## GeO2 (rutile): finding the biaxial strain in the (001) plane that gives the wanted c-axis lattice thermal conductivity at 300 K

The task: find the biaxial strain in the (001) plane at which GeO2 (rutile) has a c-axis lattice thermal conductivity at 300 K of 46.3 W/(m K), within 0.5 W/(m K). We use PET-OMat-S in UPET for each run. Only a fixed set of settings can be run: -1.2, 0, +1.2 and +2.4 %.

At +2.4 %, the first run gives 35.5 W/(m K). The first run sat at one end of the settings, and the value was too low. There is nowhere to go but the other way. So the next run uses 0 %, which gives 44.2 W/(m K).

That step went the right way, but not far enough. The next run is at -1.2 %, further on. It gives 46.3 W/(m K). This is close enough to the target of 46.3 W/(m K), and we stop after three runs.